**AgCl (rock salt): lattice parameter a against share of Ag replaced by K**

Which share of Ag replaced by K brings the lattice parameter a of AgCl (rock salt) to 5.817 Å, within 0.040 Å? PBEsol calculations in VASP give the answer. Runs are possible only at 0, 25, 50, 75 and 100 %.

First run at 100 %: 6.247 Å. Because the first run already sits at the end of the available range and its result is too high, the search continues on the one remaining side with 50 %, which yields 5.809 Å. The target, 5.817 Å, is reached within tolerance, so the search ends here after two runs.